## Matching a set basal-plane Drude plasma energy within crystals of space group P4/nmm

Among 8 crystals of space group P4/nmm, one with a basal-plane Drude plasma energy within 0.05 eV of 4.35 eV is sought. Calculations with PBEsol in the unnamed code are run for one candidate at a time. Each candidate's volume per atom comes from earlier calculations and is shown in the following table.

| candidate | volume per atom (Å³) |
|---|---|
| TaPd | 16.111 |
| TaPt | 16.434 |
| TiVC | 11.368 |
| TaNi | 14.072 |
| TiVAs | 15.370 |
| AuRh | 15.288 |
| TaRh | 15.759 |
| TiVN | 10.774 |

The choice of candidates follows a pattern seen in earlier results for crystals of space group P4/nmm: a larger volume per atom mostly comes with a higher basal-plane Drude plasma energy.

First in line is TaPd, with a basal-plane Drude plasma energy of 5.39 eV. Too high. The search turns to AuRh, whose volume per atom of 15.288 Å³ is smaller, and finds 5.01 eV. The last two results, joined by a straight line, point to a volume per atom near 13.859 Å³. Next is TaNi, whose volume per atom of 14.072 Å³ is the closest remaining. The result is 5.22 eV. Contrary to the rule of thumb, TaNi took the value further from the target. Clearly volume per atom does not decide everything, and the search continues. Since the value is above the target, a candidate with a smaller volume per atom is chosen: TiVC, at 11.368 Å³. Its result is 4.36 eV. The search ends here, since this crystal meets the target of 4.35 eV.